## Determination of the biaxial strain in the (001) plane at which Ti2AlCu (P4/mmm) attains a prescribed volume per atom

Runs at different values of the biaxial strain in the (001) plane were performed with r2SCAN in VASP in order to bring the volume per atom of Ti2AlCu (P4/mmm) to 15.011 Å³, within 0.010 Å³. Runs are possible at -1, -0.5, 0, +0.5 and +1 % only, and no other settings were considered.

The search is started at 0 %, which yields 15.073 Å³. Because stretching a crystal usually gives it more volume, and the current value is too high, the search was moved to −1 %. There, 14.950 Å³ was obtained. The straight line through the two latest values crosses the target at roughly −0.50 %. Accordingly, −0.5 % is chosen as the nearest available setting, and 15.010 Å³ is obtained. This is within the tolerance of the target, 15.011 Å³, and the search was ended after three runs.